Identifying a crystal of specified interlayer binding energy among sheets that contain tellurium

Among 10 sheets that contain tellurium, one with an interlayer binding energy within 0.01 J/m² of 0.12 J/m² is sought. Calculations are performed with LDA in GPAW for a single candidate at a time.

The candidates and their layer spacing, as known from earlier calculations, are given in the table below.

| candidate | form | layer spacing (Å) |
|---|---|---|
| Bi2Te2Se | parallel, Te over Bi | 10.122 |
| MoTe2 | parallel, Te over a hollow | 6.891 |
| BiAsTeSe2 | turned 180°, Te over Se | 10.351 |
| HfTeS | parallel, Te over Hf | 6.340 |
| Sb2TeSe2 | turned 180°, Se over Se | 9.618 |
| WTeS | turned 180°, S over W | 6.471 |
| WTeSe | parallel, Se over W | 6.635 |
| GaInTe2 | parallel, Te over a hollow | 8.404 |
| CoTe2 | parallel, Te over Co | 5.787 |
| B2TeC | turned 180°, B over B | 6.201 |

Earlier results for sheets that contain tellurium show that those with a larger layer spacing mostly have a lower interlayer binding energy. This guides the choice of candidates. The search begins with CoTe2, which gives 0.49 J/m². As the result exceeds the target, the next candidate should have a larger layer spacing. BiAsTeSe2, at 10.351 Å, is chosen and yields 0.12 J/m². It is thus the crystal that was sought, and the search ends here.